Band gap among crystals that contain indium

We have 13 crystals that contain indium. We want one whose band gap is 0.71 eV, give or take 0.06 eV. Candidates are calculated one by one with r2SCAN+D3(BJ) in GPAW. Before these calculations, each crystal structure had been relaxed with PBEsol. The known values of mean atomic mass for the candidates are as follows.

| candidate | mean atomic mass (u) |
|---|---|
| AlGaInAs3 (P3m1) | 73 |
| Al2In2AsP3 (Pm) | 56 |
| GaInSe3 (R32) | 84 |
| Ga2In2AsP3 (Pm) | 67 |
| GaInBiAs (Pmm2) | 117 |
| AlInCu2Te4 (I-4) | 97 |
| Ga3InN4 (Cm) | 48 |
| AlGa3In2As6 (Cm) | 76 |
| In3SbAs2 (I-4m2) | 103 |
| AlGaInN3 (P3m1) | 42 |
| AlIn3O6 (Cm) | 47 |
| In2Cu (antifluorite) | 98 |
| GaInP2 (P-4m2) | 62 |

For crystals that contain indium, earlier results link mean atomic mass and band gap. Where the mean atomic mass is higher, the band gap is mostly smaller. That steers the search.

The first candidate is GaInSe3. Its band gap comes out at 0.00 eV.

That is too low. So we pick a crystal with a lower mean atomic mass: Al2In2AsP3, whose mean atomic mass is 56 u. It gives 1.33 eV.

Drawing a straight line through the last two results suggests a mean atomic mass of about 69 u. Next is Ga2In2AsP3, which comes nearest with 67 u. It returns 0.69 eV.

That is the crystal we wanted. It took three runs.